The volume per atom of Sr3SbN (Pm-3m) is to reach 29.82 Å³, within 0.30 Å³, by choice of the pressure. Runs use PBE in the unnamed code. The settings open to calculation are -2, -1, 0, 0.9, 2.1, 4.5, 9, 15, 22.5 and 30 GPa, and no others.

First run at 0 GPa: 28.24 Å³. The value so far is too low. Since pressure lowers the volume per atom, the next run uses -1 GPa, which gives 28.89 Å³. The last two runs, joined by a straight line, put the target at about -2.43 GPa. The run at -2 GPa, nearest available, gives 29.64 Å³. That is close enough to the target, so the search stops here.

For reference, the complete sequence of runs is tabulated below.

| pressure (GPa) | volume per atom (Å³) |
|---|---|
| 0 | 28.24 |
| -1 | 28.89 |
| -2 | 29.64 |